Which of 9 crystals that contain tungsten has a Debye temperature of 650.16 K, within 10.00 K? Calculations with PBE in VASP answer this, one candidate at a time.

The volume per atom of each candidate is already known from earlier calculations and is listed in the following table.

| candidate | volume per atom (Å³) |
|---|---|
| HfW (Cmmm) | 18.4 |
| WSi2 (I4/mmm) | 13.7 |
| CoNiW2 (Pmmm) | 13.3 |
| Li2WGeO6 (R-3) | 9.8 |
| TaWMo2P4 (Pmm2) | 14.9 |
| CsLiWO4 (F-43m) | 22.4 |
| NaTiAgWO6 (R3) | 11.9 |
| Ta3W (Fm-3m) | 17.6 |
| HfWC2 (P4/mmm) | 11.3 |

Earlier results for crystals that contain tungsten show that those with a larger volume per atom mostly have a lower Debye temperature. This guides the choice among the candidates.

1. We begin with HfW, for which the calculation gives 243.42 K.
2. To raise the result, a crystal with a smaller volume per atom is chosen, namely HfWC2 at 11.3 Å³, and it yields 551.71 K.
3. Since the result falls short of the target, we turn to a smaller volume per atom and take Li2WGeO6, with 9.8 Å³, which gives 644.36 K.

The value lies within the tolerance, so this is the crystal the search was meant to find.